Among 11 crystals that contain selenium, we look for a minimum direct gap of 0.44 eV within 0.03 eV. Candidates are run one after another with PBE+D3(BJ) in the unnamed plane-wave code. From earlier calculations, the mean nearest-neighbour distance of every candidate is already known:

```
candidate,structure,mean nearest-neighbour distance (Å)
TiSn3Se4S4,P3m1,2.59
TiSn2SeS5,P3m1,2.55
Ga2SeS,P-6m2,2.41
In4TeSe2S,P3m1,2.68
GaInSe3,R3m,2.51
SbAsSe3,Pnma,2.57
InSe,P-6m2,2.66
Ga4In2SeS5,Cm,2.40
Al2SeS,P-3m1,2.38
In2SeS,P3m1,2.60
Ga4Te2SeS,P3m1,2.49
```

The choice is guided by earlier results for crystals that contain selenium: where the mean nearest-neighbour distance is larger, the minimum direct gap is mostly smaller.

The first candidate is TiSn3Se4S4, with a minimum direct gap of 0.36 eV.

Too low. Moving to a smaller mean nearest-neighbour distance, we try SbAsSe3 (2.57 Å) and get 0.47 eV.

With this result, the crystal that was looked for is found after two runs.